### Finding the pressure that gives TiTaWN3 (Pm) a desired lattice parameter c

Suppose we need the lattice parameter c of TiTaWN3 (Pm) to be 7.5165 Å, within 0.0020 Å. Calculations with r2SCAN in VASP tell us which pressure achieves this. Calculations are available only at the following settings: 0, 1.5, 3 and 4.5 GPa.

Starting at 0 GPa, the result is 7.5462 Å. The value so far is too high. Since pressure usually shortens the lattice parameters, the next setting to try is 3 GPa, which gives 7.5256 Å.

A straight line through the last two runs reaches the target at about 4.3 GPa. The nearest available setting is 4.5 GPa, which gives 7.5156 Å. With that, the target is met within the tolerance, and the search ends.

The following table gathers the runs described in this section, arranged in the order in which they were performed.

| pressure (GPa) | c (Å) |
|---|---|
| 0 | 7.5462 |
| 3 | 7.5256 |
| 4.5 | 7.5156 |